Among 10 crystals that contain sulfur, we look for one with a band gap of 1.60 eV, to within 0.10 eV. Calculations use r2SCAN in the unnamed code, one candidate per run.

For each candidate, the shortest interatomic distance from earlier calculations is listed here.

```
candidate,structure,shortest distance (Å)
PbS,rock salt,2.987
HgS,zinc blende,2.567
ZrS2,fluorite,2.709
ZnS,zinc blende,2.334
Cu2ZnSnS4,I-4,2.299
Ag2S,antifluorite,2.681
CdS,zinc blende,2.545
CsHS,I4/m,1.354
Li2S,Pn-3m,2.262
PbS,P6_3/mmc,2.888
```

We choose candidates with one rule in mind: in earlier results for crystals that contain sulfur, those with a larger shortest interatomic distance mostly had a smaller band gap. Candidate one: Ag2S. Result: 0.00 eV. The result is below the target, which points to a crystal with a smaller shortest interatomic distance. For Li2S, with a shortest interatomic distance of 2.262 Å, the value obtained is 3.40 eV. The linear estimate from the last two results points to a shortest interatomic distance near 2.484 Å. The nearest remaining crystal is CdS (2.545 Å), which gives 1.54 eV. The result is close enough to 1.60 eV, so we have found the crystal we were after.